## The minimum direct gap across crystals that contain indium and the search for a target value

The task is to find, among 8 crystals that contain indium, a crystal whose minimum direct gap is 0.90 eV, within 0.02 eV. Each candidate is calculated in turn with PBE+D3(BJ) as implemented in VASP 6.6.1. Relaxation of the crystal structures had been carried out earlier, with PBEsol. The following table gives the mean atomic mass, which is known for all candidates.

```json
[
  {"candidate": "AlGaIn2As4", "structure": "Cm", "mean atomic mass (u)": 78.25},
  {"candidate": "GaIn2P3", "structure": "Imm2", "mean atomic mass (u)": 65.38},
  {"candidate": "Al3GaInAs5", "structure": "Imm2", "mean atomic mass (u)": 64.01},
  {"candidate": "InCuO2", "structure": "R-3m", "mean atomic mass (u)": 52.59},
  {"candidate": "AlGaIn2As4", "structure": "I-4", "mean atomic mass (u)": 78.25},
  {"candidate": "In4AsP3", "structure": "Cm", "mean atomic mass (u)": 78.39},
  {"candidate": "AlIn3P4", "structure": "Cm", "mean atomic mass (u)": 61.92},
  {"candidate": "AlIn2As3", "structure": "Imm2", "mean atomic mass (u)": 80.23}
]
```

Among crystals that contain indium, a higher mean atomic mass has mostly gone together with a smaller minimum direct gap in earlier results, and the choice of candidates is guided by this.

For Al3GaInAs5, the first candidate, the minimum direct gap comes out as 0.97 eV. The result lies above the target. Moving to a higher mean atomic mass, we calculate GaIn2P3 (mean atomic mass 65.38 u) and find 0.90 eV. No further crystals need to be examined, since this one meets the target within the tolerance.